The task is to find which of 13 point defects in crystals that contain nitrogen has a maximum gap near the Fermi level of 1.999 eV, within 0.090 eV. The maximum gap near the Fermi level is calculated one candidate at a time with PBEsol in the unnamed plane-wave code. Here is the distance to the site's neighbours of each candidate, taken from earlier calculations:

```json
[
  {"candidate": "MgZnSi2N4", "crystal structure": "Pc", "defect": "O-doped, cell of 32 atoms", "mean distance to neighbours (Å)": 1.737},
  {"candidate": "Sc3Ga2InN6", "crystal structure": "P3m1", "defect": "S-doped, cell of 48 atoms", "mean distance to neighbours (Å)": 2.379},
  {"candidate": "Sc2Ga5InN8", "crystal structure": "P-42m", "defect": "Zn-doped, cell of 32 atoms", "mean distance to neighbours (Å)": 2.021},
  {"candidate": "YN", "crystal structure": "P6_3/mmc", "defect": "O-doped, cell of 48 atoms", "mean distance to neighbours (Å)": 2.384},
  {"candidate": "CdCN2", "crystal structure": "R-3m", "defect": "B-doped, cell of 64 atoms", "mean distance to neighbours (Å)": 1.343},
  {"candidate": "MgCN2", "crystal structure": "R-3m", "defect": "Ge-doped, cell of 64 atoms", "mean distance to neighbours (Å)": 1.752},
  {"candidate": "Al2GaInN4", "crystal structure": "Cm", "defect": "Ge-doped, cell of 32 atoms", "mean distance to neighbours (Å)": 1.914},
  {"candidate": "ScAlN2", "crystal structure": "C2/m", "defect": "S-doped, cell of 48 atoms", "mean distance to neighbours (Å)": 2.352},
  {"candidate": "CuPN2", "crystal structure": "I-42d", "defect": "F-doped, cell of 32 atoms", "mean distance to neighbours (Å)": 1.931},
  {"candidate": "Mg3N2", "crystal structure": "P6_3/mmc", "defect": "O-doped, cell of 70 atoms", "mean distance to neighbours (Å)": 2.287},
  {"candidate": "Sc2GaInN4", "crystal structure": "R-3m", "defect": "Sn-doped, cell of 32 atoms", "mean distance to neighbours (Å)": 2.210},
  {"candidate": "PtN2", "crystal structure": "Pa-3", "defect": "Sb-doped, cell of 48 atoms", "mean distance to neighbours (Å)": 2.153},
  {"candidate": "Si3N4", "crystal structure": "P6_3/m", "defect": "Ag-doped, cell of 42 atoms", "mean distance to neighbours (Å)": 2.024}
]
```

Among point defects in crystals that contain nitrogen, a larger distance to the site's neighbours has mostly gone with a smaller maximum gap near the Fermi level in earlier results. I used that to guide the choice. I started with O-doped Mg3N2, which gives 1.118 eV. That is too low, so the next candidate should have a smaller distance to the site's neighbours: F-doped CuPN2, with a distance to the site's neighbours of 1.931 Å. It gives 1.317 eV. The result is below the target. I therefore moved to a crystal with a smaller distance to the site's neighbours, namely Ge-doped MgCN2 (1.752 Å), which gives 1.971 eV. This crystal is the answer, since its result is within the tolerance of the target.